The task is to find, among 10 crystals of space group C2/m, a crystal whose Young's modulus is 354 GPa. A deviation of 10 GPa is allowed. The calculations use PBEsol in VASP 6.6.1, one crystal after another. Start with what is known. Earlier calculations give the following volumes per atom for the candidates.

<table>
<tr><th>candidate</th><th>volume per atom (Å³)</th></tr>
<tr><td>YAl2InN4</td><td>10.84</td></tr>
<tr><td>Sc4AlGaN6</td><td>10.50</td></tr>
<tr><td>Mg3SbAs</td><td>23.52</td></tr>
<tr><td>Lu2ScAlO6</td><td>11.03</td></tr>
<tr><td>Mg</td><td>22.55</td></tr>
<tr><td>Pb2SeS</td><td>27.03</td></tr>
<tr><td>Sc2AlInN4</td><td>10.85</td></tr>
<tr><td>Ta2CdO6</td><td>13.34</td></tr>
<tr><td>NaLi5Br2Cl4</td><td>18.51</td></tr>
<tr><td>Li4BrCl3</td><td>17.12</td></tr>
</table>

What do earlier results tell us? For crystals of space group C2/m, the Young's modulus is mostly lower when the volume per atom is larger. We pick candidates with this in mind. The search begins with Lu2ScAlO6, which gives 190 GPa. We are too low. A crystal with a smaller volume per atom should help. Sc4AlGaN6 has 10.50 Å³ and gives 354 GPa. This matches the target of 354 GPa, so this crystal is the answer.